Screening films that contain zinc for a chosen ionisation energy

I searched 10 films that contain zinc for one with an ionisation energy of 6.085 eV, allowing 0.040 eV either way. The ionisation energy of each candidate came from a separate PBEsol+D3(BJ) calculation in GPAW. Before these calculations, the structures were relaxed with PBE, which is a different method from the one used for the values here. The table below lists the band gap for each candidate, as known from earlier calculations.

```json
[
  {"candidate": "Mg2ZnSnO4(001)", "crystal structure": "–", "film": "9 Å, Sn at the surface", "band gap (eV)": 1.8},
  {"candidate": "HgZnTe2(11-20)", "crystal structure": "R3m", "film": "11.3 Å", "band gap (eV)": 0.8},
  {"candidate": "ZnHg2SeS2(11-20)", "crystal structure": "P3m1", "film": "8.3 Å", "band gap (eV)": 1.0},
  {"candidate": "MgZnSeS(11-20)", "crystal structure": "P3m1", "film": "10.1 Å", "band gap (eV)": 2.4},
  {"candidate": "ZnSiN2(11-20)", "crystal structure": "R3m", "film": "7.6 Å", "band gap (eV)": 1.2},
  {"candidate": "ZnO(110)", "crystal structure": "zinc blende", "film": "9.8 Å", "band gap (eV)": 1.1},
  {"candidate": "ZnCdTe2(11-20)", "crystal structure": "R3m", "film": "9.0 Å", "band gap (eV)": 1.5},
  {"candidate": "Zn2SeS(11-20)", "crystal structure": "P3m1", "film": "7.9 Å", "band gap (eV)": 2.2},
  {"candidate": "Zn2CdS3(100)", "crystal structure": "I-4m2", "film": "7.9 Å", "band gap (eV)": 1.9},
  {"candidate": "MgZnF4(100)", "crystal structure": "P-42_1m", "film": "9.5 Å", "band gap (eV)": 4.5}
]
```

For films that contain zinc, earlier results suggest a trend: the band gap and the ionisation energy tend to rise together, so those with a larger band gap mostly have a higher ionisation energy. This guides which one to pick. For the first run I took MgZnF4(100), and the result is 8.915 eV. That is too high, so the next candidate should have a smaller band gap: Zn2CdS3(100), with a band gap of 1.9 eV. It gives 6.040 eV. The value is too low. Going to a larger band gap leads to Zn2SeS(11-20) at 2.2 eV, which gives 6.039 eV. The rule of thumb did not hold for Zn2SeS(11-20), whose value moved away from the target. The band gap is only part of the picture, and the search goes on. Since the value falls short, the next candidate is MgZnSeS(11-20), whose band gap of 2.4 eV is larger. The result is 6.078 eV. This is close enough to the target of 6.085 eV, so the search ends here, after four runs.